The aim is to find the share of Br replaced by F that gives Cu2IBr (P3m1) a volume per atom of 19.9 Å³, within 0.5 Å³. This is worked out with a series of calculations using PBEsol in Quantum ESPRESSO. Only 0, 33.3, 66.7 and 100 % are available as settings for the runs.

A first calculation at 0 % yields 24.0 Å³. The opening run sat at one end of the range of settings, and its value was too high. With only one direction left to explore, we move to 33.3 %, which produces 22.4 Å³.

A linear estimate from the last two runs points to about 85 %. The nearest setting we can use is 100 %, and it gives 18.4 Å³. Drawing a straight line through the last two results puts the target near 75 %. We take 66.7 %, the closest setting on offer, and get 20.9 Å³. No setting hits the target. The target of 19.9 Å³ lies between the results for 66.7 % and 100 %, two neighbouring settings, yet neither comes within the tolerance. The closest is 66.7 %, at 20.9 Å³. A straight line between the two results would reach the target at about 80 %.